Goal: find, among 9 crystals that contain palladium, one with a Fermi velocity of 4.133 ×10⁵ m/s (±0.200 ×10⁵ m/s). Each candidate is calculated in turn with PBEsol in the unnamed code. Here are the candidates with their volume per atom, taken from earlier calculations:

| candidate | structure | volume per atom (Å³) |
|---|---|---|
| AlCuPd2 | P4/mmm | 13.401 |
| NaPd | Fd-3m | 17.473 |
| PdTeSe | P3m1 | 21.413 |
| Fe2PdRu | P4/mmm | 13.038 |
| PdPt | P4/mmm | 14.746 |
| ZnNiPd2 | P4/mmm | 13.076 |
| InAgPdRe | F-43m | 16.535 |
| Nb3Pd | Cmmm | 16.669 |
| PdSiGe | I-4m2 | 16.846 |

Among crystals that contain palladium, those with a larger volume per atom have mostly had a higher Fermi velocity in earlier results. That guides which candidate to try.

PdTeSe goes first and gives a Fermi velocity of 5.900 ×10⁵ m/s.

Since the value is too high, the next candidate is NaPd, whose volume per atom is smaller (17.473 Å³). Result: 4.465 ×10⁵ m/s.

A straight line through the last two results puts the target at a volume per atom of about 16.561 Å³. Closest among those left is InAgPdRe (16.535 Å³), which gives 4.043 ×10⁵ m/s.

This crystal fits, so the search stops.